We sought the share of Ba replaced by Sr at which the density of Ba3Zr2SnO9 (Cmmm) reaches 6.473 g/cm³, within 0.040 g/cm³, using r2SCAN calculations in the unnamed code. Only the settings 0, 33.3, 66.7 and 100 % are accessible in the present set of runs.

A first calculation at 66.7 % results in 5.915 g/cm³.

To establish a direction after this too-low value, we calculated at 0 %, obtaining 6.496 g/cm³.

No further settings were tried, as this value falls within the tolerance. The search thus required two runs.

Between the runs, interpolation places 6.473 g/cm³ at about 2.6 %.